# Search among crystals that contain gallium for a given Debye temperature

Goal: which of 11 crystals that contain gallium has a Debye temperature of 432.4 K, within 30.0 K? Debye temperature calculated one candidate at a time, with r2SCAN in VASP. Mean nearest-neighbour distance of the candidates, from earlier calculations:

| candidate | structure | mean nearest-neighbour distance (Å) |
|---|---|---|
| GaB3N4 | P-43m | 1.6513 |
| GaAl3N4 | Cm | 1.8934 |
| GdGaO3 | cubic perovskite | 2.0672 |
| VGa | P4/mmm | 2.6321 |
| GaTlSb2 | P-4m2 | 2.7361 |
| ScGaO3 | R3c | 1.9645 |
| GaBN2 | P-4m2 | 1.7085 |
| Ga3SbAs2 | I-4m2 | 2.5032 |
| Ga6As5N | P31m | 2.2445 |
| Ga4SbAs3 | P-43m | 2.4929 |
| Ga3P2N | P3m1 | 2.1578 |

Among crystals that contain gallium, earlier results link a larger mean nearest-neighbour distance to a lower Debye temperature in most cases. The choice follows this. Run 1 is GdGaO3. Its Debye temperature comes out at 559.5 K. Over target, so larger mean nearest-neighbour distance next. Candidate Ga6As5N, mean nearest-neighbour distance 2.2445 Å. Result: 374.9 K. From the last two results, a straight line points to a mean nearest-neighbour distance of about 2.1893 Å. Ran Ga3P2N (2.1578 Å): 457.7 K. This is the one. We stop here.